The question considered here is which of 13 crystals of space group P-43m has a minimum optical phonon frequency of 58.27 cm⁻¹, within 7.00 cm⁻¹. The minimum optical phonon frequency is calculated for one candidate at a time with PBEsol in VASP 6.6.1. For each of the candidates, the mean nearest-neighbour distance is already known from previous calculations and is shown below.

| candidate | mean nearest-neighbour distance (Å) |
|---|---|
| K4TiSe4 | 2.78 |
| Na3LiCl4 | 2.50 |
| Mg3CdSe4 | 2.58 |
| SiGe3C4 | 1.93 |
| NaHfCu3Se4 | 2.50 |
| In3BSb4 | 2.52 |
| Rb4SnS4 | 2.82 |
| Cs4MoS4 | 2.82 |
| Cd4TeSe3 | 2.67 |
| Ba4GeBr4 | 3.21 |
| Ga4AsP3 | 2.37 |
| Ga3SbN4 | 2.02 |
| Si3C5 | 1.73 |

Earlier results for crystals of space group P-43m show that those with a larger mean nearest-neighbour distance mostly have a lower minimum optical phonon frequency. This guides the choice of candidates. Rb4SnS4 is calculated first and gives 34.24 cm⁻¹. Being too low, this result points to a crystal with a smaller mean nearest-neighbour distance. The choice falls on Cd4TeSe3 (2.67 Å), which yields 35.94 cm⁻¹. The value lies below the target. The search therefore turns to Mg3CdSe4, whose mean nearest-neighbour distance of 2.58 Å is smaller, and obtains 56.05 cm⁻¹. This crystal is the one sought, and the search concludes after three runs.